**Searching among films with (100) faces that contain oxygen for a chosen ionisation energy**

We look for a crystal with an ionisation energy of 7.3 eV, within 0.2 eV, among 12 films with (100) faces that contain oxygen. Each candidate is calculated separately with PBEsol, using VASP.

The band gap of each candidate is already known from earlier calculations and is listed in the table below.

```
candidate	crystal structure	film	band gap (eV)
Y3P3S2O10(100)	–	10 Å, S at the surface	2.8
LuCrO3(100)	Pnma	5.5 Å	0.4
ZrO2(100)	Pca2_1	13.1 Å	3.6
Sb2PClO(100)	P4/nmm	7.8 Å	0.5
HfO2(100)	–	10 Å, O at the surface	4.1
SnPbOF2(100)	Pmmn	11.9 Å	2.4
CuBiSeO(100)	P4/nmm	7.8 Å	0.4
SrHf2PbO6(100)	I-42m	8.6 Å	2.9
RbTlO(100)	P4/nmm	5.1 Å	1.3
K2HgO2(100)	I4/mmm	7.8 Å	1.4
La2Zn2SbAsO2(100)	–	8 Å, As at the surface	0.7
AlGa2InO6(100)	–	12 Å, In at the surface	2.4
```

The search is guided by a trend seen in earlier results for films with (100) faces that contain oxygen, where a larger band gap mostly comes with a higher ionisation energy. We begin with La2Zn2SbAsO2(100), for which the calculation gives 2.9 eV. To raise the value toward the target, we move to a larger band gap with HfO2(100), whose band gap is 4.1 eV. Its result is 7.2 eV. That value is close enough to the target of 7.3 eV, so this crystal is the one sought.